Finding the thickness of a film with (001) faces that gives KNaTe (Pnma) the right electron affinity

To settle which thickness of a film with (001) faces yields an electron affinity of 1.755 eV for KNaTe (Pnma), within 0.002 eV, a series of PBE calculations was run in VASP. Runs are available at 4.7, 9.4, 14.1 and 18.8 Å and at no other settings.

A first calculation at 4.7 Å yields 1.327 eV. Since the opening run was already at an extreme setting and fell short, the search could only move in one direction from there. It turned next to 14.1 Å, which yields 1.750 eV.

Heading the right way but not yet far enough, the search pushes on to 18.8 Å, where the result is 1.755 eV. That falls inside the tolerance, which brings the search to a close.